Which of 12 films with (11-20) faces has an electron affinity of 3.69 eV, within 0.10 eV? We calculate the electron affinity one candidate at a time with HSE06 in VASP. Before these calculations, all structures were relaxed with a different method, PBEsol. For each candidate, the band gap is known from earlier calculations and is shown below.

```
candidate,crystal structure,film,band gap (eV)
CsKZn2P2(11-20),–,"8 Å, Cs at the surface",1.962
Al3AsP2(11-20),P3m1,3.9 Å,2.886
HgSe(11-20),wurtzite,8.7 Å,1.467
AlInSbP(11-20),P3m1,8.5 Å,2.006
MgZn3CdSe5(11-20),R3m,8.2 Å,2.982
Al2SbP(11-20),R3m,10.3 Å,0.954
SiGe(11-20),P3m1,"7.9 Å, H-capped",1.875
AlP(11-20),wurtzite,9.7 Å,2.607
TiSiC2(11-20),R3m,4.8 Å,0.848
CdHgTeSe(11-20),–,"9 Å, Se at the surface",1.421
CsRbSnF6(11-20),P3m1,6.2 Å,7.549
Si(11-20),P6_3/mmc,"3.8 Å, H-capped",3.903
```

Earlier results for films with (11-20) faces show that those with a larger band gap mostly have a smaller electron affinity. This guides the choice of candidates.

The first candidate is Al3AsP2(11-20), and its electron affinity comes out as 3.49 eV.

The result falls short of the target. We move to a smaller band gap and take AlP(11-20) (2.607 eV), which yields 3.69 eV.

This crystal falls within the tolerance and is therefore the match. The search took two runs.